This search looks for the biaxial strain in the (0001) plane that brings the mean nearest-neighbour distance of AlGa2As2N (P3m1) to 2.217 Å within 0.001 Å, using Quantum ESPRESSO 7.5 with PBE. Only the following settings are available for runs: -1.5, -0.75, 0, +0.75 and +1.5 %.

To begin, we calculate at 0 %. The result is 2.207 Å. So far the value is too low, and stretching a crystal usually moves its atoms apart. That points to +0.75 % as the next setting, and it gives 2.213 Å. Going by a straight line through the two latest results, the target should be at roughly +1.25 %. So we take +1.5 %, the nearest available, and obtain 2.219 Å. No available setting meets the target. Neighbouring settings +0.75 % and +1.5 % bracket 2.217 Å, yet both results fall outside the tolerance. Of the two, +1.5 % comes closest at 2.219 Å, and linear interpolation puts the target near +1.25 %.

For reference, here are all of the runs from this section in the order they were made.

| strain (%) | mean nearest-neighbour distance (Å) |
|---|---|
| 0 | 2.207 |
| 0.75 | 2.213 |
| 1.5 | 2.219 |